Which of the 15 crystals that contain tellurium has a maximum zone-centre phonon frequency without LO shift of 258.2 cm⁻¹, within 9.0 cm⁻¹? We calculate the maximum zone-centre phonon frequency without LO shift of one candidate after another with r2SCAN in VASP. Earlier calculations provide the mean nearest-neighbour distance for each of the candidates, which we collect in the table below.

```json
[
  {"candidate": "MgPb2TeSe2 (P-3m1)", "mean nearest-neighbour distance (Å)": 2.990},
  {"candidate": "Cd2TeS (R3m)", "mean nearest-neighbour distance (Å)": 2.625},
  {"candidate": "MgTe (NiAs type)", "mean nearest-neighbour distance (Å)": 2.972},
  {"candidate": "Ag2HgSiTe3S (Cm)", "mean nearest-neighbour distance (Å)": 2.460},
  {"candidate": "K2TeCl6 (Fm-3m)", "mean nearest-neighbour distance (Å)": 2.773},
  {"candidate": "Pb2TeSe (P4/mmm)", "mean nearest-neighbour distance (Å)": 3.178},
  {"candidate": "CdHgTeSe (R3m)", "mean nearest-neighbour distance (Å)": 2.721},
  {"candidate": "InCdAsTe (R3m)", "mean nearest-neighbour distance (Å)": 2.686},
  {"candidate": "TlBiTe2 (R-3m)", "mean nearest-neighbour distance (Å)": 3.234},
  {"candidate": "Hg4TeSe3 (Pmm2)", "mean nearest-neighbour distance (Å)": 2.702},
  {"candidate": "Hg2PbTe2S (P3m1)", "mean nearest-neighbour distance (Å)": 2.805},
  {"candidate": "SnPb3Te4 (R3m)", "mean nearest-neighbour distance (Å)": 3.136},
  {"candidate": "GaSnTe2 (P4/mmm)", "mean nearest-neighbour distance (Å)": 3.069},
  {"candidate": "ZnTe (zinc blende)", "mean nearest-neighbour distance (Å)": 2.648},
  {"candidate": "GeTe (R3m)", "mean nearest-neighbour distance (Å)": 2.815}
]
```

Among crystals that contain tellurium, a larger mean nearest-neighbour distance has mostly gone together with a lower maximum zone-centre phonon frequency without LO shift in earlier results. This trend, which we apply only within crystals that contain tellurium, guides our choice. Pb2TeSe is calculated first, and its maximum zone-centre phonon frequency without LO shift is 78.3 cm⁻¹. As this falls short, the next choice is GeTe, whose mean nearest-neighbour distance of 2.815 Å is smaller, and its result is 156.8 cm⁻¹. The result is too low, so we pick Cd2TeS, which has a smaller mean nearest-neighbour distance of 2.625 Å. Its calculation gives 256.8 cm⁻¹. This is the crystal we were looking for, so the search ends here after three runs.